**TiTaNb2O8 (Pm): finding the biaxial strain in the (010) plane that gives the wanted strain normal to the plane**

To find the biaxial strain in the (010) plane at which the strain normal to the plane of TiTaNb2O8 (Pm) comes to 0.93 %, give or take 0.20 %, I did a series of PBEsol runs in VASP 6.6.1. The only settings available for runs are -1.6, -0.8, +0.8 and +1.6 %.

At -1.6 % the result is 1.68 %. The result so far is too high. Since a crystal that is stretched in a plane usually gets thinner across it, I moved to -0.8 %, which gives 0.81 %. This meets the target of 0.93 % within the tolerance, and I stopped after two runs.